Which of the crystals of space group Immm has the required mean nearest-neighbour distance

Using VASP at the rSCAN level, we looked for a crystal among 10 crystals of space group Immm whose mean nearest-neighbour distance is 2.162 Å, within 0.020 Å, one calculation at a time.

Each candidate's mean atomic mass, already known, is given below.

| candidate | mean atomic mass (u) |
|---|---|
| Hf2SnO6 | 63.52 |
| Li2PdO2 | 30.46 |
| Si2GeSnO8 | 31.29 |
| RbO | 50.73 |
| CsO | 74.45 |
| Ag2PdO2 | 70.83 |
| Hf2TiO6 | 55.65 |
| TiSi2GeO8 | 25.39 |
| K2PdO2 | 43.32 |
| TaVB4 | 45.86 |

For crystals of space group Immm, earlier results show that a higher mean atomic mass mostly goes with a larger mean nearest-neighbour distance. The choice of candidate follows this.

1. The first candidate is Hf2TiO6, with a mean nearest-neighbour distance of 2.117 Å.
2. The result is below the target, so we moved to Hf2SnO6, whose mean atomic mass is higher at 63.52 u. It gives 2.174 Å.

That identifies the crystal sought, and no further candidates are needed.